# Solution: picking one of the films that contain phosphorus with a set ionisation energy

The task is to find, among 17 films that contain phosphorus, one with an ionisation energy of 7.516 eV within 0.050 eV. Each candidate is calculated in turn with SCAN in VASP. The crystal structures were relaxed beforehand with another method, r2SCAN.

The band gap of each candidate is known from earlier calculations:

```
candidate         crystal structure    film  band gap (eV)
Al2BAsP2(100)                  Imm2   3.7 Å           2.14
AlIn2AsP2(010)                   Cm   6.2 Å           0.86
In2AsP(11-20)                   R3m   6.3 Å           0.79
Al5As3P2(100)                 I-4m2   7.9 Å           1.52
AlP(110)                zinc blende  17.4 Å           1.52
Al5AsP4(100)                   Imm2   7.8 Å           1.73
Ag3PSe4(100)                 Pmn2_1  15.7 Å           1.19
MgGeP2(110)                   I-42d   8.2 Å           1.23
Al6SbAs3P2(010)                  Cm   6.1 Å           1.13
AlIn2As2P(010)                 Imm2  18.7 Å           1.19
B3AsP2(11-20)                  P3m1   9.8 Å           0.70
In3SbAsP(100)                  Imm2   8.9 Å           0.79
Al4GaAsP4(11-20)                R3m   3.9 Å           2.47
B6P(0001)                      R-3m   7.9 Å           1.51
B3P2N(100)                     Imm2   7.5 Å           1.20
Ba2PCl(11-20)                  R-3m   9.2 Å           1.49
BiPO4(001)                     Cmcm  14.4 Å           4.17
```

Among films that contain phosphorus, a larger band gap has mostly gone with a higher ionisation energy in earlier results, so the search uses this as a guide.

1. The first candidate is AlIn2AsP2(010), with an ionisation energy of 5.500 eV.
2. Below the target: a larger band gap is needed, and Al4GaAsP4(11-20), at 2.47 eV, gives 6.159 eV.
3. To bring the value up, BiPO4(001) is taken next, since its band gap is larger (4.17 eV). The result is 7.538 eV.

Here the crystal meets the target of 7.516 eV, and no further candidates need checking.